The task is to find the biaxial strain in the (001) plane that gives Sr2SnO4 (I4/mmm) a mean nearest-neighbour distance of 2.168 Å within 0.001 Å. Each run is a rigid-ion Morse calculation in LAMMPS. The set of possible settings is fixed: -1.5, -0.75, 0, +0.75 and +1.5 %.

The first run, at 0 %, gives 2.164 Å.

So far the value is too low. The next setting follows from the fact that stretching a crystal usually moves its atoms apart, which points to +1.5 %. Its result is 2.168 Å. With this result inside the tolerance, the search is complete after two runs.